This search runs through 10 crystals of space group Immm to find an effective electron mass of 0.24 mₑ, allowing 0.01 mₑ. Calculations with r2SCAN in the unnamed code are done for one crystal at a time. Earlier calculations give the band gap for every candidate. The values are as follows.

| candidate | band gap (eV) |
|---|---|
| HfTiGe2O8 | 2.015 |
| Ba3SrO8 | 2.883 |
| YSc2In2N5 | 1.504 |
| Sc2TaN3O | 0.437 |
| Mg2VO3 | 2.114 |
| Li2PdS2 | 0.860 |
| SiSnPb2O8 | 0.422 |
| NaLiCu2S2 | 1.919 |
| Zr2GeO6 | 1.274 |
| Sc4GaN5 | 0.815 |

Among crystals of space group Immm, a larger band gap has mostly gone with a larger effective electron mass in earlier results. The choice of candidates follows this.

The first candidate is Li2PdS2. Its effective electron mass comes out as 0.42 mₑ. To bring the value down, a candidate with a smaller band gap is taken: SiSnPb2O8, at 0.422 eV. The result is 0.15 mₑ. A straight line through the last two results puts the target at a band gap of about 0.568 eV. Of the remaining candidates, Sc2TaN3O is nearest, with 0.437 eV. It gives 0.24 mₑ. This crystal is the one sought, and the search ends.